# Crystals of space group P3m1 that contain nitrogen: picking one by its formation energy

We search 11 crystals of space group P3m1 that contain nitrogen for a formation energy of −0.78 eV/atom, within 0.05 eV/atom, calculating one candidate at a time with MACE-MPA-0 in MACE 0.3.16. From earlier calculations we already have the volume per atom of each candidate, and we put them in a table.

| candidate | volume per atom (Å³) |
|---|---|
| TaV4CN4 | 9.38 |
| GaBSbN | 15.91 |
| GaAl3N4 | 10.94 |
| YAl4BN6 | 11.17 |
| ZrMoN | 13.85 |
| GaIn2BN4 | 12.32 |
| NbVN | 12.06 |
| Al2GaN3 | 10.99 |
| In3BN4 | 13.72 |
| CrWMoN3 | 9.55 |
| AlIn3Sb3N | 29.24 |

We lean on a trend from earlier results. In crystals of space group P3m1 that contain nitrogen, the ones with a larger volume per atom mostly show a higher formation energy, and that tells us where to look.

We begin with GaIn2BN4 and get 0.04 eV/atom. That is too high, so we pick a crystal with a smaller volume per atom: TaV4CN4, at 9.38 Å³, which gives −0.79 eV/atom. Here we find it: this is the crystal we are after.